Using PBE in VASP, we looked for the biaxial strain in the (0001) plane at which the mean nearest-neighbour distance of ZnS (wurtzite) equals 2.3656 Å to within 0.0010 Å. The calculations can only be carried out at -2, -1, 0, +1 and +2 %, so the answer has to come from among these settings.

A first run at 0 % comes out at 2.3575 Å. Our current value is too low. Physics points the way here: stretching a crystal usually moves its atoms apart. Following that, we moved to +1 % and obtained 2.3658 Å.

The result is within the tolerance, which completes the search after two runs. Interpolated between the runs, the setting for exactly 2.3656 Å comes out at about +0.98 %.